The biaxial strain in the (111) plane is sought at which LaAlO3 (cubic perovskite) has a mean nearest-neighbour distance of 2.064 Å (tolerance 0.002 Å). Runs are done with PBE+D4 in VASP. Calculations are restricted to the settings -2, -1, 0, +1 and +2 %.

The initial calculation is made at -1 % and returns 2.036 Å. Status: the value is too low. It is known that stretching a crystal usually moves its atoms apart. Setting +1 % lies on the side this indicates, and its result is 2.057 Å. The last two runs, joined by a straight line, point to roughly +1.7 %. Run at +2 %: 2.065 Å. This agrees with the target within tolerance, which ends the search.